Adjusting the pressure to set the lattice parameter c of ZrHfO4 (Pc)

Calculations at the PET-OMAD-S level in UPET 0.3.1 were used to locate the pressure at which ZrHfO4 (Pc) attains a lattice parameter c of 5.17 Å, to within 0.02 Å. Runs can be carried out only at 0, 4, 8, 12 and 16 GPa, with no intermediate settings.

At 0 GPa, the initial run returns 5.27 Å. It is known that pressure usually shortens the lattice parameters. As the value reached so far is too high, the search moves to the side this points to, where 4 GPa gives 5.17 Å. With this result inside the tolerance, the search stops, having taken two runs in total.